Among 13 point defects in crystals that contain gallium, the search looks for one with a maximum gap near the Fermi level of 0.48 eV (within 0.06 eV). Each candidate is calculated separately with PBEsol in the unnamed code.

The following table collects the distance to the site's neighbours of the candidates, as found in earlier calculations.

<table>
<tr><th>candidate</th><th>crystal structure</th><th>defect</th><th>mean distance to neighbours (Å)</th></tr>
<tr><td>AgGaS2</td><td>I-42d</td><td>Se-doped, cell of 32 atoms</td><td>2.5038</td></tr>
<tr><td>GaAgTe2</td><td>I-42d</td><td>In-doped, cell of 32 atoms</td><td>2.7905</td></tr>
<tr><td>GaP</td><td>wurtzite</td><td>Se-doped, cell of 48 atoms</td><td>2.5574</td></tr>
<tr><td>Al2GaInN4</td><td>Cm</td><td>Mg-doped, cell of 32 atoms</td><td>2.0597</td></tr>
<tr><td>GaCuTe2</td><td>I-42d</td><td>10% Ge</td><td>2.7419</td></tr>
<tr><td>Ga2In2As3N</td><td>Pm</td><td>12.5% Sn</td><td>2.6166</td></tr>
<tr><td>GaAs</td><td>wurtzite</td><td>Cl-doped, cell of 48 atoms</td><td>2.6863</td></tr>
<tr><td>AlGa3P2N2</td><td>Cm</td><td>S-doped, cell of 32 atoms</td><td>2.3896</td></tr>
<tr><td>AlGa2SbP2</td><td>Imm2</td><td>Pb-doped, −2.25% biaxial strain in the (001) plane, cell of 30 atoms</td><td>2.7522</td></tr>
<tr><td>GaInSe2</td><td>–</td><td>Pb-doped, sheet, cell of 32 atoms</td><td>2.8486</td></tr>
<tr><td>AlGa2InO6</td><td>Cm</td><td>Si-doped, cell of 30 atoms</td><td>1.6654</td></tr>
<tr><td>GaN</td><td>wurtzite</td><td>Fe-doped, cell of 48 atoms</td><td>1.9555</td></tr>
<tr><td>AlGa2In3P6</td><td>P31m</td><td>Si-doped, cell of 36 atoms</td><td>2.2810</td></tr>
</table>

Within point defects in crystals that contain gallium, previous results show an opposite trend between the two properties: as the distance to the site's neighbours increases, the maximum gap near the Fermi level mostly decreases. The next candidate is chosen with this in mind.

The search starts with Fe-doped GaN, whose maximum gap near the Fermi level turns out to be 1.08 eV. Too high, so the next choice is Si-doped AlGa2In3P6, whose distance to the site's neighbours is larger (2.2810 Å). The result is 1.09 eV. Contrary to the rule of thumb, Si-doped AlGa2In3P6 moved the result away from the target. The distance to the site's neighbours alone does not decide the outcome, and the search goes on. To bring the result down, the search picks a crystal with a larger distance to the site's neighbours: Cl-doped GaAs (2.6863 Å). It gives 0.33 eV. Drawing a straight line through the last two points gives a distance to the site's neighbours of roughly 2.6063 Å for the target, and the nearest remaining candidate, Ga2In2As3N with 12.5% Sn (2.6166 Å), yields 0.50 eV. This is the crystal that was looked for, found after four runs.